**Screening films that contain hafnium for a particular surface energy**

Which of 11 films that contain hafnium has a surface energy of 0.64 J/m², within 0.07 J/m²? The surface energy is calculated with SevenNet-0 in SevenNet 0.13.0, one candidate at a time.

Previous calculations have established the mean nearest-neighbour distance of all the candidates, which are summarised in the table below.

```
candidate          crystal structure    film  mean nearest-neighbour distance (Å)
MgHf2O5(001)                    Cmcm  10.5 Å                               1.9709
HfN(10-10)                 NiAs type  10.8 Å                               2.2365
Hf2NiPtGe2(11-20)                R3m   8.4 Å                               2.5263
CaHfO2F2(11-20)                  R3m   7.4 Å                               2.0894
Hf4CN(100)                      Cmmm   3.8 Å                               2.2305
Hf3C2N(010)                     Immm   4.6 Å                               2.1826
ZrHf2TiO8(010)                  Cmm2   6.8 Å                               1.9580
Hf2Si(100)                    I4/mcm  12.9 Å                               2.7214
HfTa2C3(10-10)                 P-3m1  11.1 Å                               2.1510
ZrHf3O8(010)                    Immm   6.9 Å                               1.9976
HfSn3O8(010)                    Cmmm   3.4 Å                               2.0525
```

For films that contain hafnium, earlier work suggests a general tendency: where the mean nearest-neighbour distance is larger, the surface energy is mostly higher as well. The search makes use of this.

1. Beginning with ZrHf3O8(010), the surface energy is found to be 0.81 J/m².
2. The last result lies above the target, which points to a crystal with a smaller mean nearest-neighbour distance. ZrHf2TiO8(010), at 1.9580 Å, produces 0.64 J/m².

This is the crystal the search was meant to find, and it took two runs to reach it.